Finding the biaxial strain in the (0001) plane that gives SiO2 (P3_121) a target minimum direct gap

Which biaxial strain in the (0001) plane brings the minimum direct gap of SiO2 (P3_121) to 6.06 eV, give or take 0.01 eV? The answer comes from LDA calculations in the unnamed code. The data set covers 0, +1.2, +2.4 and +3.6 % and no intermediate settings.

At 0 %, the starting run gives 6.11 eV.
Starting from an end of the range produced a value that was too high, so all remaining candidates lie on one side. Next in line is +1.2 %, with a result of 6.06 eV.
With 6.06 eV at +1.2 %, the target of 6.06 eV is met, and the search ends after two runs.